The question is which biaxial strain in the (0001) plane brings the band gap of SiGe (P-3m1) to 0.189 eV, within 0.030 eV. It is answered with LAK in VASP. The data set covers 0, +1.5, +3 and +4.5 % and no other settings.

At 0 %, the first run gives 0.813 eV. At the end setting of the first run, the value was too high. So the search can only move one way. +1.5 % comes next, with a result of 0.639 eV. The last two runs give a linear estimate of about +5.4 %. The next run is at +4.5 %, the nearest available setting. It gives 0.175 eV. The result is within the tolerance, so no further run is needed.